Goal: find which of 11 crystals that contain nitrogen has a mean nearest-neighbour distance of 2.6344 Å, within 0.0200 Å. The mean nearest-neighbour distance is calculated for one candidate at a time with PBEsol in VASP. Candidates with their known mean atomic mass:

| candidate | structure | mean atomic mass (u) |
|---|---|---|
| B4PN3 | P-43m | 14.53 |
| ZrHfNbN3 | P3m1 | 67.44 |
| RuMo7N8 | P-3m1 | 55.30 |
| RbCSN | Pbcm | 35.89 |
| ScTaNO | P-6m2 | 63.98 |
| TlGe2AsN4 | I-4 | 60.07 |
| VCr7N8 | P3m1 | 32.94 |
| Al2GaBAs3N | Amm2 | 46.66 |
| SiC5N8 | R-3m | 14.30 |
| Ca3FeN3 | P6_3/m | 31.16 |
| In5Sb4N | R3m | 107.51 |

For crystals that contain nitrogen, earlier calculations found a larger mean nearest-neighbour distance mostly where the mean atomic mass is higher. The next candidate is picked on that basis.

First candidate: ScTaNO, with a mean nearest-neighbour distance of 2.1996 Å.

That is below the target, so the next candidate should have a higher mean atomic mass: In5Sb4N, whose mean atomic mass is 107.51 u. It gives 2.6211 Å.

Close enough to 2.6344 Å, so this crystal is the one looked for.